The Young's modulus should be 91.8 GPa, within 3.0 GPa. Candidates: 8 crystals that contain platinum, calculated in turn with SevenNet-0 in SevenNet 0.13.0.

Known formation energies of the candidates, from earlier calculations:

```json
[
  {"candidate": "LuPtBi", "structure": "P4_2/mmc", "formation energy (eV/atom)": -0.8306},
  {"candidate": "Ni2Pt3Ru", "structure": "C2/m", "formation energy (eV/atom)": 0.0103},
  {"candidate": "NiCu3Pt2", "structure": "Cm", "formation energy (eV/atom)": -0.1042},
  {"candidate": "Mn2Ni3Pt3", "structure": "P4mm", "formation energy (eV/atom)": -0.1831},
  {"candidate": "Fe2PdPt", "structure": "Cmmm", "formation energy (eV/atom)": -0.1666},
  {"candidate": "NiCuPt2", "structure": "P-6m2", "formation energy (eV/atom)": -0.0714},
  {"candidate": "PtW3Si5", "structure": "Imm2", "formation energy (eV/atom)": -0.4322},
  {"candidate": "SrNiPt", "structure": "Imma", "formation energy (eV/atom)": -0.4070}
]
```

The choice of candidates follows a trend seen earlier for crystals that contain platinum. Those with a higher formation energy mostly have a higher Young's modulus.

First candidate: Ni2Pt3Ru, Young's modulus 158.0 GPa. Above target. Next is SrNiPt, with a lower formation energy of −0.4070 eV/atom: 85.6 GPa. To bring the value up, Mn2Ni3Pt3 is chosen for its higher formation energy (−0.1831 eV/atom). Result: 150.3 GPa. Outcome of the search: no match. By the guiding rule and the data, the wanted formation energy lies between −0.4070 eV/atom and −0.1831 eV/atom, and no untried candidate has a value between these two. Runs made: three runs. Closest value: 85.6 GPa, for SrNiPt.